Target: a band gap of 0.63 eV, within 0.10 eV. Candidates: 15 crystals of space group Pnma. Each is calculated with r2SCAN+D3(BJ) in VASP, one at a time.

The formation energy of each candidate is known from earlier calculations:

```
candidate,formation energy (eV/atom)
Sb2Se3,-0.292
As2Se3,-0.101
Se2C,0.661
In2SeS,-0.702
AsSI,-0.326
Sb2Te3,-0.099
BiSeCl,-0.793
MgGeO3,-2.364
Sb2S3,-0.376
CO2,-1.350
BiSCl,-0.841
MoTeSe,-0.513
SbSI,-0.531
TaTe2,-0.401
HgO,-0.407
```

Earlier data on crystals of space group Pnma show a trend. A higher formation energy mostly comes with a smaller band gap.

A first calculation on As2Se3 gives 0.88 eV. Too high. Next is Sb2Te3, whose formation energy is higher at -0.099 eV/atom. The result is 0.62 eV. Sb2Te3 satisfies the target with 0.62 eV. The search ends after two runs.